For MgZnO2 (R-3m), the biaxial strain in the (0001) plane is sought at which the mean nearest-neighbour distance equals 2.132 Å within 0.002 Å. The search uses revPBE+D3(BJ) as implemented in VASP 6.6.1. Calculations can be run only at the following settings: -1, 0, +1 and +2 %.

The search begins at 0 %, where the value is 2.109 Å. It is known that stretching a crystal usually moves its atoms apart. With the present value too low, the search therefore moves to +2 %, which returns 2.131 Å. The result is within tolerance, which concludes the search.